Target for this series: a density of 5.52 g/cm³ for NbSi2 (I4/mmm), within 0.01 g/cm³, by adjusting the biaxial strain in the (001) plane. Calculations are done with PET-OMat-S in UPET. Only the settings -0.5, 0, +0.5 and +1 % were available for the calculations.

The initial run at 0 % returned 5.55 g/cm³. It is known that stretching a crystal usually lowers its density. As the present value is too high, the search moved to +0.5 %, which gave 5.50 g/cm³. No available setting gives a result within the tolerance. The two settings on either side of the target of 5.52 g/cm³ are 0 % and +0.5 %, and the closer of them is +0.5 %, which gave 5.50 g/cm³. Linear interpolation between their results indicates a setting of about +0.30 %.